The aim is to find which of 9 crystals of space group I4/mmm has a density of 1.713 g/cm³, within 0.100 g/cm³. The density is calculated for one candidate at a time, with LDA in CP2K.

For all candidates, the mean atomic mass is known in advance. It is listed in the following table.

| candidate | mean atomic mass (u) |
|---|---|
| NaBrF | 40.63 |
| MoSi2 | 50.71 |
| CaGe2 | 61.78 |
| Sn4Pb4Te3SeS4 | 118.35 |
| Pb5S4O | 118.02 |
| Ca | 40.08 |
| LaCo2B2 | 55.68 |
| Ti2Te2C | 72.59 |
| Zr4CN2 | 57.85 |

Among crystals of space group I4/mmm, a higher mean atomic mass mostly goes with a higher density, as earlier results show. The search uses this to choose the next candidate.

The first candidate is NaBrF. Its density comes out as 3.743 g/cm³.

The result is above the target. The next candidate, Ca, has a lower mean atomic mass of 40.08 u and gives 1.659 g/cm³.

This crystal is therefore the one that was sought.